**Finding the share of Cl replaced by Br that gives TiCl4 (C2/c) a chosen density**

We seek the share of Cl replaced by Br at which TiCl4 (C2/c) has a density of 3.78 g/cm³, within 0.08 g/cm³. The calculations use r2SCAN+D3(BJ) in VASP 6.6.1. The search is limited to the settings 0, 25, 50, 75 and 100 %.

We start at 100 %. The result is 4.17 g/cm³. An extreme setting was tried first. The value there is too high. Only one direction is left open. Setting 50 % is run next. It yields 3.42 g/cm³. A linear estimate puts the target at about 74 %. The closest setting we can use is 75 %. This yields 3.80 g/cm³. This is close enough. The search is complete after three runs.

The table lists every run described above, in the order in which it was made.

| share replaced (%) | density (g/cm³) |
|---|---|
| 100 | 4.17 |
| 50 | 3.42 |
| 75 | 3.80 |